The aim is to set the strain along [010] under uniaxial stress so that MgSiO3 (C2/m) reaches a volume per atom of 10.37 Å³, to within 0.01 Å³. Calculations with SevenNet-0 in SevenNet are used for this. Runs are only possible at 0, +0.75, +1.5 and +2.25 %.

To begin, we take +2.25 %. This yields 10.47 Å³. The result so far is too high. Physics gives a guide here: stretching a crystal usually gives it more volume. Following it, we choose +0.75 % and obtain 10.41 Å³. A straight line through the last two runs reaches the target at about −0.25 %. The nearest setting available is 0 %. It gives 10.37 Å³. This is within the tolerance, so the search ends.